# Matching a target maximum zone-centre phonon frequency without LO shift within crystals of space group P3m1 that contain sulfur

Problem: from 10 crystals of space group P3m1 that contain sulfur, find a crystal with a maximum zone-centre phonon frequency without LO shift of 383 cm⁻¹ (tolerance 8 cm⁻¹). The maximum zone-centre phonon frequency without LO shift is computed with PBEsol+D3 in SIESTA for one candidate at a time.

The following table gives the known mean atomic mass of every candidate.

| candidate | mean atomic mass (u) |
|---|---|
| Mg4TeS3 | 40 |
| Ga2In2Se3S | 80 |
| MgCd3Se2S2 | 73 |
| MgZn3Se2S2 | 55 |
| In4TeSe2S | 97 |
| Al4Se3S | 47 |
| CdHgSeS | 106 |
| Al2CS | 25 |
| Cd4TeS3 | 84 |
| Zn4TeS3 | 61 |

For crystals of space group P3m1 that contain sulfur, earlier results suggest that a higher mean atomic mass usually comes with a lower maximum zone-centre phonon frequency without LO shift, so the choice follows that trend.

1. The search begins with Zn4TeS3, and the result is 366 cm⁻¹.
2. The last value is too low. Choosing a lower mean atomic mass leads to MgZn3Se2S2, with a mean atomic mass of 55 u, which gives 386 cm⁻¹.

With a result this close to 383 cm⁻¹, this crystal is the one looked for, and the search is complete.